The band gap across crystals that contain tin: a search for a set value

This search looks for a crystal with a band gap of 2.8 eV, within 0.2 eV, among 10 crystals that contain tin. Each candidate is calculated separately with HSE06 as implemented in VASP. Before these calculations, all structures were relaxed with r2SCAN. The candidates and their known mean atomic mass are listed below.

```
candidate            mean atomic mass (u)
BeCdSn2As4 (I-42m)                     82
KLaSn2O6 (I-42m)                       51
K2SnF6 (Fm-3m)                         35
SnPbO3 (P4mm)                          75
CdAg2SnSe2S2 (Fmm2)                    84
Sr2SnO4 (Cmce)                         51
Cd2SnO4 (Imma)                         58
SrCaZrSnO6 (F-43m)                     43
Ti2SnPb3O9 (P4mm)                      65
CdHgSn2Se2 (Pccm)                     118
```

For crystals that contain tin, earlier results indicate that the band gap is mostly smaller where the mean atomic mass is higher. This trend is used to select the next candidate. K2SnF6 is calculated first. Its band gap is 7.9 eV. Since the value exceeds the target, the search moves to a higher mean atomic mass and takes CdAg2SnSe2S2 (84 u). Its result is 0.9 eV. From the last two results, a linear estimate locates the target at a mean atomic mass of about 71 u. SnPbO3, at 75 u, is the closest candidate left and gives 2.7 eV. This meets the target within the tolerance, and the crystal sought is thus identified.